Among 11 crystals that contain indium, we look for an effective electron mass of 0.76 mₑ within 0.01 mₑ. Candidates are run one after another with PBEsol in FLEUR.

Below, each candidate is listed with its band gap from earlier calculations.

```
candidate          band gap (eV)
La2ScInO6 (Fm-3m)           2.49
ScGaInN3 (P3m1)             1.55
AlIn2AsP2 (P3m1)            0.63
InBN2 (P3m1)                0.80
AlInS3 (R3c)                1.59
InAlN2 (R3m)                0.83
ScInN2 (P-4m2)              1.26
AlInP2 (R3m)                1.27
Ga2In2AsP3 (Pm)             0.56
AlInAs2 (P-4m2)             0.63
Y2In3N5 (R-3m)              1.18
```

Among crystals that contain indium, a larger band gap has mostly gone with a larger effective electron mass in earlier results, and the search uses this as a guide.

1. A first run on Ga2In2AsP3 yields 0.06 mₑ.
2. Since the result falls short, the next pick has a larger band gap: AlInS3 at 1.59 eV, yielding 0.14 mₑ.
3. With the result too low, we turn to La2ScInO6, which has a larger band gap (2.49 eV). Result: 0.76 mₑ.

Here the search ends, since this is the crystal that was looked for.